The search covers 9 crystals that contain ruthenium and looks for a formation energy of −0.5828 eV/atom ± 0.0300 eV/atom. Each candidate gets its own PBEsol calculation in the unnamed code. Earlier calculations supply the mean nearest-neighbour distances listed here for all candidates.

```
candidate	mean nearest-neighbour distance (Å)
Pd2Ru3Si3Ge2 (Cmmm)	2.5650
Ru4Mo3 (R-3m)	2.7091
NbIrRu2O8 (Imm2)	1.9559
AlRu3 (Immm)	2.5066
Al3NiIrRu (P4mm)	2.5301
TaNbRuN3 (Amm2)	2.1480
Al5Co2Ru3 (Cmmm)	2.4892
YRu2Si2 (I4/mmm)	2.5143
PdRu3Si3Ge (Pm)	2.4297
```

For crystals that contain ruthenium, earlier results link a larger mean nearest-neighbour distance to a higher formation energy in most cases. The search uses this to pick candidates.

For AlRu3, the first candidate, the calculation gives −0.1200 eV/atom. The value is too high. Next comes TaNbRuN3, with a smaller mean nearest-neighbour distance of 2.1480 Å, and it gives −0.6871 eV/atom. That is too low, so the next candidate has a larger mean nearest-neighbour distance: PdRu3Si3Ge, at 2.4297 Å. It gives −0.5632 eV/atom. This crystal is the one the search looks for, and the search ends after three runs.